This search goes through 11 crystals that contain calcium for a volume per atom of 14.861 Å³, within 0.400 Å³. vdW-DF-cx calculations in SIESTA 5.4.2 treat one candidate at a time.

For every candidate the mean atomic mass is known in advance:

| candidate | mean atomic mass (u) |
|---|---|
| CaHfN2 (P4/nmm) | 61.65 |
| SrCaPb2O6 (I-42m) | 63.81 |
| BaCaHf2O6 (P4mm) | 63.04 |
| CaPd5 (P6/mmm) | 95.36 |
| CaY2Te2Se2 (P2/m) | 90.15 |
| CaRh2P2 (I4/mmm) | 61.57 |
| Ca2HfSnO6 (C2/m) | 47.34 |
| CaCuSb (P6_3/mmc) | 75.13 |
| CaInH2N (P-6m2) | 34.18 |
| CaTiO3 (cubic perovskite) | 27.19 |
| CaNi2 (cubic Laves) | 52.49 |

The choice is guided by earlier results for crystals that contain calcium: where the mean atomic mass is higher, the volume per atom is mostly larger as well.

For BaCaHf2O6, the first candidate, the volume per atom comes out as 14.152 Å³. Since the value is too low, SrCaPb2O6 is tried next for its higher mean atomic mass of 63.81 u. It gives 14.772 Å³. A match. Search finished after two runs.